We search among 10 crystals of 5 elements for one with a volume per atom of 22.50 Å³. A difference of 0.60 Å³ is allowed. Each candidate is calculated in turn with PBEsol in the unnamed plane-wave code. The known values of the mean atomic mass are these:

| candidate | structure | mean atomic mass (u) |
|---|---|---|
| Mg2FeNi4RhC2 | I4/mmm | 46.62 |
| CdCu2SnSe3S | Cm | 78.40 |
| YScIn4As5N | P3m1 | 81.81 |
| Na2AgAuTeSe | Pmm2 | 92.90 |
| BaTa2Al2Pb3O12 | I4mm | 68.34 |
| SrCa5GeSnO2 | Amm2 | 51.13 |
| Hf4W2SiGeO16 | P-4m2 | 59.93 |
| Cs2InAgBr3Cl3 | Cmcm | 83.46 |
| Al2Ga3InAs4P2 | P1 | 61.63 |
| CdCu2SiTe3Se | Cm | 91.17 |

Among crystals of 5 elements, a higher mean atomic mass mostly goes with a larger volume per atom. Earlier results show this. It guides our choice.

The first candidate is BaTa2Al2Pb3O12. Its volume per atom comes out as 12.29 Å³. The result is too low. A crystal with a higher mean atomic mass should help. We choose Na2AgAuTeSe, at 92.90 u, and get 22.89 Å³. This is the crystal we want. It took two runs to find it.